# Selection among crystals that contain aluminium by maximum zone-centre phonon frequency without LO shift

Among 13 crystals that contain aluminium, one with a maximum zone-centre phonon frequency without LO shift of 874.8 cm⁻¹ is sought. The tolerance is 20.0 cm⁻¹. Calculations run one by one with MACE and MACE-MPA-0.

Earlier calculations give the mean nearest-neighbour distance of each candidate. The table lists these values.

| candidate | structure | mean nearest-neighbour distance (Å) |
|---|---|---|
| AlCuPt6 | P4/mmm | 2.7549 |
| AlNiCu | P3m1 | 2.4705 |
| TaAlCoRh | P4mm | 2.5544 |
| Al2CoNi | Cmcm | 2.4782 |
| Al2PtRh | P4/mmm | 2.6262 |
| Al2Cu2Ag2Au3 | P3m1 | 2.6563 |
| Sc2AlInS6 | R3 | 2.4726 |
| Al2Tl2CoAu | R-3m | 2.5920 |
| Cr2AlGe | P6_3/mmc | 2.5853 |
| Al6PN5 | Cm | 1.9470 |
| Al2Ga3Bi2P3 | R3m | 2.4698 |
| Zr2Al2O7 | C2/m | 1.8230 |
| Al2Ga3Fe5 | C2/m | 2.5867 |

This search draws on earlier results for crystals that contain aluminium. In those, the maximum zone-centre phonon frequency without LO shift was mostly lower when the mean nearest-neighbour distance was larger. The next candidate is chosen accordingly.

First, Al2CoNi is calculated. It gives 347.6 cm⁻¹. The value is too low. The search moves to a smaller mean nearest-neighbour distance. For Zr2Al2O7, with 1.8230 Å, the result is 870.0 cm⁻¹. This crystal is the one that was looked for.